Tuning the maximum zone-centre phonon frequency without LO shift of ZrTiO4 (I-4m2) through the biaxial strain in the (001) plane

Our question concerns ZrTiO4 (I-4m2): what biaxial strain in the (001) plane brings its maximum zone-centre phonon frequency without LO shift to 704 cm⁻¹, give or take 3 cm⁻¹? To find out, we run LDA calculations in VASP 6.6.1. The calculations in this exercise can only be run at the following settings: -1, 0, +1 and +2 %.

At 0 %, where we start, the calculation gives 682 cm⁻¹. The value lies below the target. Since one run does not show the direction, we try +2 % next, which gives 637 cm⁻¹. If we draw a straight line through the two most recent results, it meets the target near -1.0 %. We therefore run at -1 %, the closest setting we can use, and get 703 cm⁻¹. Since the value now falls within the tolerance, no further runs are needed, and the search finishes after three runs.